# Searching crystals that contain magnesium for a given band gap

The question is which of 13 crystals that contain magnesium reaches a band gap of 0.483 eV, give or take 0.070 eV. Each candidate gets its own WC calculation in Elk 10.4.9. For the structures, we started from ones relaxed with PBEsol. We already have the mean atomic mass for every candidate, listed below.

```
candidate,mean atomic mass (u)
MgRu (P4/mmm),62.69
MgTl (CsCl type),114.34
Mg3ZnSe2S2 (Cmmm),45.04
CaMg2As2 (P-3m1),47.71
Ca2Mg2As2IBr (Pmm2),60.68
Mg3AsP (P3m1),35.76
MgCdSe2 (P-4m2),73.66
MgCdAg2 (Heusler),88.11
MgPd (P4/mmm),65.36
MgAl2C2 (P-3m1),20.46
MgZnSe2 (R3m),61.91
MgTe (rock salt),75.95
Na2MgSe2 (P-4m2),45.65
```

For crystals that contain magnesium, a higher mean atomic mass has mostly gone with a smaller band gap in earlier results, so that's a useful guide here.

1. First up is Ca2Mg2As2IBr: 0.973 eV.
2. Too high. Next is MgTe, whose mean atomic mass is higher at 75.95 u, and it gives 0.477 eV.

That does it: MgTe gives 0.477 eV, which meets the target of 0.483 eV after two runs.